**A target density among crystals of two elements**

This section searches 9 crystals of two elements for a density of 10.8 g/cm³, with a tolerance of 0.3 g/cm³. Each candidate is calculated in turn with RPBE using VASP 6.6.1.

For all candidates, the mean atomic mass is already available, as listed below.

| candidate | structure | mean atomic mass (u) |
|---|---|---|
| MgO | zinc blende | 20.15 |
| ZnCu | CsCl type | 64.46 |
| MgO2 | rutile | 18.77 |
| GaAs | wurtzite | 72.32 |
| HfGe | zinc blende | 125.56 |
| TaP | rock salt | 105.96 |
| NbP | Cmcm | 61.94 |
| NbW | Cmmm | 138.37 |
| YS | rock salt | 60.48 |

Among crystals of two elements, a higher mean atomic mass mostly goes with a higher density, according to earlier results. The search makes use of this.

The first candidate is NbP, with a density of 6.6 g/cm³. The result lies below the target. The search therefore moves to TaP, whose mean atomic mass is higher at 105.96 u, and obtains 10.7 g/cm³. This crystal matches the target 10.8 g/cm³, so the search stops here after two runs.